This memo tracks a search: for NiPdSi2 (Pmn2_1), what thickness of a film with (100) faces brings the surface energy to 1.37 J/m² within 0.01 J/m²? Each run uses PBE in VASP. For this study, runs are limited to 3.4, 5.1, 6.8 and 8.5 Å, with nothing in between.

First up is 6.8 Å, giving 1.48 J/m².

Too high so far. One run is not enough to know which way to go, so a second one at 3.4 Å follows, giving 1.37 J/m². Good enough: it is inside the tolerance band around 1.37 J/m², so no further runs are needed.